Our task is to find the uniaxial strain along z that brings the pressure of PbO2 (rutile) to 0.9 GPa, within 0.2 GPa. Each trial is a calculation with PBEsol, run in the unnamed code. The available settings are limited to -3, -2.4, -1.8, -1.2 and -0.6 %. Other settings cannot be computed.

The search begins at -2.4 %, and this run gives 4.3 GPa. Here the result is too high. Since stretching a crystal lowers the pressure in it, we can tell where to look rather than guess. The next run uses -1.8 %, and it yields 3.1 GPa. Drawing a straight line through the last two results, we expect the target near -0.70 %. We run at -0.6 %, the closest setting available, and obtain 1.0 GPa. We are now within the tolerance, and the search is complete.

All runs mentioned above are shown in the table below. Their order follows the order of the work.

| strain (%) | pressure (GPa) |
|---|---|
| -2.4 | 4.3 |
| -1.8 | 3.1 |
| -0.6 | 1.0 |